For Bi3SbTe4Se2 (Pm), the aim is to find the biaxial strain in the (010) plane at which the band gap becomes 0.27 eV, within 0.01 eV. This was done with r2SCAN+D3(BJ), using VASP 6.6.1. I should say that runs are possible at -2, -1, 0, +1 and +2 % and at nothing in between.

The first run, at 0 %, gave 0.44 eV.

This is above the target, but a single run doesn't show which way to move. A second run at -2 % gave 0.27 eV. This result is close enough to 0.27 eV, so no further runs are needed. The search took two runs in total.